Aim: find the biaxial strain in the (010) plane at which Si3Ge3SnC (Cm) has a strain normal to the plane of 1.07 %, within 0.10 %. Calculations with GFN1-xTB in tblite 0.8.0. The calculations can be done at -1.5, -0.75, +0.75 and +1.5 % and at no other settings.

Initial setting −1.5 %. Result: 1.38 %.

With the value too high, −0.75 % is taken next, since a crystal that is stretched in a plane usually gets thinner across it. Obtained: 0.66 %.

−1.5 % and −0.75 % are adjacent settings. The target 1.07 % lies between their results, but neither is within tolerance. Closest: −1.5 %, with 1.38 %. Linear interpolation between the two reaches the target at about −1.18 %.